Which of 13 single layers has a minimum direct gap of 2.706 eV, within 0.090 eV? The minimum direct gap is calculated with rev-vdW-DF2 in VASP for one candidate at a time. Earlier calculations give the following values of mean nearest-neighbour distance for the candidates.

```
candidate      mean nearest-neighbour distance (Å)
LiSbO2                                       1.990
Ag2IBr                                       2.786
Ti2Tl2AsPSe10                                2.439
SnSb2Te2S2                                   2.885
Ge3SnSe4                                     2.581
AlB5N6                                       1.488
WS3                                          2.225
Ga3InSe4                                     2.498
Al2TeSe                                      2.564
SnPbTeSe                                     2.884
MoBr2O2                                      2.038
BiSb5Te7Se2                                  2.981
HfSe2                                        2.674
```

For single layers, earlier results indicate that minimum direct gaps mostly fall as mean nearest-neighbour distances rise. Candidates are chosen accordingly. Candidate 1, WS3: minimum direct gap 1.060 eV. Below target. AlB5N6, whose mean nearest-neighbour distance is smaller at 1.488 Å, gives 3.231 eV. A candidate with a larger mean nearest-neighbour distance should bring the value down. The next one is LiSbO2, whose mean nearest-neighbour distance is 1.990 Å, and it gives 2.726 eV. This is the crystal that was sought. The search ends.